I look for a band gap of 3.083 eV, within 0.200 eV, among 16 crystals of three elements. Each candidate is calculated separately with r2SCAN+rVV10 in VASP. The geometries come from an earlier r2SCAN relaxation.

Known mean atomic mass for all candidates:

```
candidate	mean atomic mass (u)
TiRuO3 (R3c)	39
MgSiO3 (R3c)	20
ZnRu2Ge (P4/mmm)	85
Mg5SeS4 (C2/m)	33
HfSnS4 (I-4)	71
Cd6Sb3As (R-3m)	111
AlW3Mo4 (P2)	120
TiZnN2 (P3m1)	35
Zn2SeS (P4/nmm)	60
MgZn3O4 (Pc)	36
NaCO2 (P2_1/c)	17
YMgAu (P-62m)	103
InSnO4 (I-4m2)	50
CsGeI3 (Pnma)	117
Cu3AgBr4 (Pm-3m)	77
Al2CoCu (Cmme)	44
```

Earlier results for crystals of three elements show that those with a higher mean atomic mass mostly have a smaller band gap. I use this to choose candidates. I start with ZnRu2Ge. Its band gap comes out at 0.000 eV. That is below the target. Next is MgSiO3, with a lower mean atomic mass of 20 u. Result: 6.413 eV. A straight line through the last two results puts the target at a mean atomic mass of about 54 u. Of those left, InSnO4 comes nearest, at 50 u. It gives 0.000 eV. A linear estimate gives a mean atomic mass of about 36 u. Among the remaining candidates, MgZn3O4 is closest with 36 u. It gives 1.795 eV. Linear estimate: the target lies near a mean atomic mass of 26 u. The closest remaining candidate is Mg5SeS4 (33 u), which gives 3.027 eV. So this is the one, and I stop here.